Calculations with Quantum ESPRESSO 7.5 at the PBE level are used to find the biaxial strain in the (0001) plane at which Al2AsP (P3m1) has a maximum zone-centre phonon frequency without LO shift of 392.7 cm⁻¹ ± 0.6 cm⁻¹. The data set contains runs at 0, +1.2, +2.4 and +3.6 % and at no other settings.

Run 1: 0 %, result 404.4 cm⁻¹.

Result of the first run, at an extreme setting: too high. Settings on one side are therefore excluded, and +1.2 % is run next. It gives 400.0 cm⁻¹.

A linear estimate based on the last two runs gives +3.2 %. The closest available setting is +3.6 %. It yields 392.9 cm⁻¹.

This is within the tolerance, and the search ends.